# Biaxial strain in the (001) plane as a control on the mean nearest-neighbour distance of ZrTiSn2S8 (P2/m)

The target is a mean nearest-neighbour distance of 2.506 Å for ZrTiSn2S8 (P2/m), within 0.001 Å. We calculate with PBE+D3(BJ) in VASP to locate the biaxial strain in the (001) plane that gives it. Runs are available at -0.8, 0, +0.8 and +1.6 % and at no other setting.

The first run, at 0 %, gives 2.512 Å. The value so far is too high. Since stretching a crystal usually moves its atoms apart, the search moves to −0.8 %, which gives 2.506 Å. That meets the target of 2.506 Å within the tolerance, and the search stops after two runs.